This study addressed the biaxial strain in the (001) plane required for a mean nearest-neighbour distance of 2.4566 Å in Si3Ge4Sn (Pmm2), within 0.0020 Å. The mean nearest-neighbour distance was calculated with PBE using GPAW. Only the settings -1, 0, +1 and +2 % were available for the calculations.

The starting point was +2 %, with a result of 2.4769 Å. Because stretching a crystal usually moves its atoms apart and the last result was too high, the search proceeded to 0 %. This run gave 2.4566 Å. This met the target of 2.4566 Å within the tolerance, completing the search after two runs.